We search for the pressure that brings the density of Hf2TiRuN4 (Pmmm) to 11.44 g/cm³ within 0.01 g/cm³, using LDA in SIESTA. The setup permits calculations at 0, 2, 4 and 6 GPa and at no other settings.

The first run, at 0 GPa, gives 11.27 g/cm³. The current result is too low, and pressure raises the density. The search therefore tries 2 GPa next and obtains 11.34 g/cm³. The linear estimate from the last two runs puts the target near 4.9 GPa. We run the closest setting, 4 GPa, and get 11.41 g/cm³. That moves toward the target but falls short, so we continue to 6 GPa and get 11.48 g/cm³. The available settings do not include one that hits the target. Settings 4 GPa and 6 GPa are adjacent and their results enclose 11.44 g/cm³, but both miss the tolerance. Setting 4 GPa gives the closer value, 11.41 g/cm³. A straight line through the two results crosses the target at about 4.9 GPa.